### Search for the pressure that gives AlGa3O6 (Cm) a target lattice parameter c

The question is at which pressure the lattice parameter c of AlGa3O6 (Cm) reaches 5.767 Å, within 0.003 Å. Calculations with SevenNet-0+D3(BJ) in SevenNet 0.13.0 answer it. Only the settings 0, 2, 4 and 8 GPa are available for runs.

The first setting is 0 GPa. It yields 5.788 Å. Status: the value is too high. Known relation: pressure usually shortens the lattice parameters. Next setting: 4 GPa. Result: 5.753 Å. Drawing a straight line through the last two runs puts the target at about 2.4 GPa. The run is made at 2 GPa, as close as possible. It gives 5.769 Å. The condition is fulfilled. No further runs are needed.